On the pressure required for a given volume per atom of Ti3Hg (Pm-3n)

The aim is to find the pressure at which the volume per atom of Ti3Hg (Pm-3n) equals 15.94 Å³, within a tolerance of 0.07 Å³. The calculations use PBEsol in the unnamed code. The set of settings at which calculations were possible is limited to -2, -1, 0, 0.3, 0.7, 1.5, 3, 5, 7.5 and 10 GPa.

The search begins at -1 GPa, where the value obtained is 16.91 Å³. At this stage the result is too high. It is known that pressure lowers the volume per atom, and the search therefore moves to 0.3 GPa. This setting gives 16.74 Å³. On a linear estimate from the last two points, the target should be reached at roughly 6.42 GPa. At 7.5 GPa, the nearest setting available, the calculation gives 15.95 Å³. With this result inside the tolerance, the search is complete after three runs.